Our task is to find, among 11 crystals that contain copper, a crystal with a density of 4.259 g/cm³, within 0.100 g/cm³. Each candidate is calculated in turn with MS-B86bl, using VASP 6.6.1.

To steer the search we use the mean atomic mass, which is already known for every candidate, as shown in the table below.

```
candidate            mean atomic mass (u)
GaCuSeS (Cc)                           61
GaCuS2 (I-42d)                         49
VCu3S4 (P-43m)                         46
Ga2Cu2SeS3 (C2)                        55
Cu6SiO8 (F-43m)                        36
Ga2Cu2Se3S (C2)                        67
ZrTiCu (P4/nmm)                        68
In8CoCuPd2 (I4/mmm)                   104
Cu3AsS4 (P-43m)                        49
TiAlNiCu (F-43m)                       49
Ca2CuO3 (Immm)                         32
```

Since earlier results for crystals that contain copper mostly pair a higher mean atomic mass with a higher density, we can use the mean atomic mass to steer the search among these candidates.

1. Our first choice is ZrTiCu, for which we obtain 6.458 g/cm³.
2. Since the result is too high, Cu6SiO8 comes next. Its mean atomic mass of 36 u is lower. The calculation gives 3.936 g/cm³.
3. By a linear estimate from the last two results, the target should lie at a mean atomic mass of about 40 u. The candidate left that comes nearest is VCu3S4, with 46 u, and its result is 3.901 g/cm³.
4. Contrary to the rule of thumb, VCu3S4 took us further from the target, which shows that the mean atomic mass does not decide everything. The search goes on. Since the value is too low, the search turns to a higher mean atomic mass, choosing GaCuS2 (49 u). It gives 4.326 g/cm³.

This crystal thus meets the target of 4.259 g/cm³ within the tolerance, and the search is complete after four runs.